This memo describes a search among 12 crystals of space group P6/mmm for one with a mean nearest-neighbour distance of 3.13 Å, within 0.04 Å. Candidates are calculated one by one with PET-OMAD-S in UPET.

Known values of the mean atomic mass for the candidates are as follows.

| candidate | mean atomic mass (u) |
|---|---|
| SrGa2Ag3 | 91.8 |
| ScH2Cl | 20.6 |
| YB2 | 36.8 |
| YGa2 | 76.1 |
| Y3ZrB8 | 37.0 |
| LaAg3Si2 | 86.4 |
| YNi4B | 55.7 |
| WSi2 | 80.0 |
| AgBi2 | 175.3 |
| CaLi10Cd | 18.5 |
| HfNb3B8 | 45.3 |
| LiCdC12 | 18.8 |

The selection relies on a trend seen in earlier results for crystals of space group P6/mmm: those with a higher mean atomic mass mostly have a larger mean nearest-neighbour distance. The search begins with LiCdC12. Its mean nearest-neighbour distance is calculated as 1.67 Å. Since the result falls short of the target, the next candidate should have a higher mean atomic mass. This is AgBi2 (175.3 u), which gives 3.15 Å. The crystal sought has thus been found after two runs.